## Searching crystals with the cubic perovskite structure for a chosen lattice parameter a

The goal here is to find, among 10 crystals with the cubic perovskite structure, a crystal with a lattice parameter a of 5.71 Å, within 0.07 Å. Each candidate is calculated separately with SevenNet-0 in SevenNet. For every candidate, the mean atomic mass is already known. It is given in the following table.

```
candidate,mean atomic mass (u)
PbTiO3,60.6
CsNbS3,64.4
RbCaF3,36.5
MgTaO3,50.7
CsCdI3,125.2
CsNbSe3,92.5
CsNbO3,54.8
HfGeO3,59.8
RbPbCl3,79.8
InFeO3,43.7
```

We can narrow the search with a trend seen in earlier results for crystals with the cubic perovskite structure: those with a higher mean atomic mass mostly also have a larger lattice parameter a.

We begin with CsCdI3. Its lattice parameter a comes out as 6.04 Å. The value lies above the target. We therefore choose a crystal with a lower mean atomic mass, namely RbPbCl3 (79.8 u), which gives 5.71 Å. Since this is close enough to 5.71 Å, we have found the crystal and stop here after two runs.